Out of 9 films with (010) faces that contain nitrogen, the search looks for one with an ionisation energy of 4.7 eV ± 0.1 eV. Each candidate is calculated in turn with HSE06 in VASP. The crystal structures were relaxed beforehand with PBEsol.

The band gap of each candidate is known from earlier calculations and is listed below.

| candidate | crystal structure | film | band gap (eV) |
|---|---|---|---|
| AlBN2(010) | Pmc2_1 | 5.0 Å | 2.98 |
| ScInN2(010) | Pmmn | 9.1 Å | 2.40 |
| Zn2NCl(010) | Pna2_1 | 10.9 Å | 3.41 |
| Lu3InN4(010) | C2/m | 8.3 Å | 1.27 |
| YScIn2N4(010) | – | 9 Å, Y at the surface | 2.29 |
| ScAlN2(010) | Pmmn | 8.7 Å | 2.34 |
| ZnGeN2(010) | Pna2_1 | 12.8 Å | 2.93 |
| Si2N2O(010) | Cmc2_1 | 5.5 Å | 4.05 |
| YSc2AlN4(010) | Cm | 7.9 Å | 1.32 |

In earlier results for films with (010) faces that contain nitrogen, the ionisation energy was mostly higher when the band gap was larger. This tendency is used to select among the candidates.

The first calculation, for YSc2AlN4(010), yields 3.8 eV. Since the result is below target, YScIn2N4(010) is chosen for its larger band gap of 2.29 eV. It gives 4.0 eV. This result is too low. A crystal with a larger band gap is therefore next. This is ZnGeN2(010), with a band gap of 2.93 eV. It gives 6.8 eV. On a straight line through the last two points, the target corresponds to a band gap of approximately 2.45 eV. The nearest remaining crystal, ScInN2(010) (2.40 eV), gives 4.7 eV. With this result the target of 4.7 eV is met within the tolerance, and this crystal is therefore the answer.